Ge2SeS (Pmc2_1): search over biaxial strain in the (001) plane for a target band gap

Goal: a band gap of 1.72 eV (within 0.02 eV) for Ge2SeS (Pmc2_1), to be reached by adjusting the biaxial strain in the (001) plane. All runs used HSE06@PBE in GPAW. Before these runs, the structures had been relaxed using rev-vdW-DF2. Runs were possible only at -1.2, 0, +1.2 and +2.4 %.

A first calculation at 0 % gave 1.48 eV. Too low. With only one point the direction was not known, so a second run followed at +1.2 %, giving 1.68 eV. Still short of the target after a step in the right direction, so the setting was moved on to +2.4 %. Result: 1.78 eV. The search stopped without success. Runs at the neighbouring settings +1.2 % and +2.4 % fell on either side of the target, 1.72 eV, both outside the tolerance. +1.2 % was the closer, with 1.68 eV. By linear interpolation the target corresponded to about +1.7 %.